The aim here is to find the pressure at which KAgBr2 (P-3m1) has a density of 4.49 g/cm³, within 0.02 g/cm³. The calculations use r2SCAN in GPAW. Keep in mind that results exist only at 0, 1, 2 and 3 GPa.

A first calculation at 0 GPa comes out at 4.35 g/cm³. The value so far is too low. Since pressure raises the density, the next setting to try is 2 GPa, which gives 4.63 g/cm³. The last two points, joined by a straight line, hit the target at about 1.0 GPa. At 1 GPa, the nearest setting on offer, the result is 4.50 g/cm³. That result is within the tolerance, which ends the search.